This section identifies a crystal among 14 crystals of space group Immm whose Debye temperature equals 515.29 K within 20.00 K. Each candidate is calculated in turn with PET-OMat-S in UPET.

Earlier calculations provide the volume per atom of each candidate, listed in the following table.

\begin{tabular}{lr}
\hline
candidate & volume per atom (Å³) \\
\hline
Sc2GaN3 & 11.03 \\
VCo2 & 11.35 \\
Ta3NiC4 & 10.42 \\
NbV2SnO8 & 11.50 \\
Sc2InN3 & 12.03 \\
MnFeNi5Pt & 11.86 \\
Y2Se3 & 29.64 \\
AlCoCu2 & 11.92 \\
Mg5Cd2Se7 & 21.78 \\
Sc2AlN3 & 10.60 \\
AlCo2Ir & 12.57 \\
MnCoNi5Pt & 11.77 \\
Ni4PdSi10 & 13.91 \\
Na5Br2Cl3 & 24.89 \\
\hline
\end{tabular}

The choice of candidates follows a trend seen in earlier results for crystals of space group Immm. In these, a larger volume per atom usually comes with a lower Debye temperature.

Our first calculation, for Na5Br2Cl3, gives 255.64 K. This is too low, so we turn to a crystal with a smaller volume per atom: AlCo2Ir, with a volume per atom of 12.57 Å³, gives 391.37 K. A smaller volume per atom should raise the result, so we calculate Ta3NiC4, with 10.42 Å³, and find 506.14 K. The value matches the target of 515.29 K within the tolerance, so this crystal ends the search after three runs.